## How I found the thickness of a film with (11-20) faces for a chosen ionisation energy in AlInAsP (P3m1)

To find the thickness of a film with (11-20) faces that brings the ionisation energy of AlInAsP (P3m1) to 5.309 eV (within 0.009 eV), I ran a series of PBE calculations in GPAW 26.7.0. I can only run the calculations at 4.1, 6.2, 8.2 and 10.3 Å, so the answer has to come from one of those settings.

I started at 4.1 Å and got 5.569 eV. With the first run placed at one end of the range of settings and its result too high, all remaining candidates lie on a single side. Among them, 8.2 Å comes next, and it gives 5.309 eV. That meets the target within the tolerance, after two runs.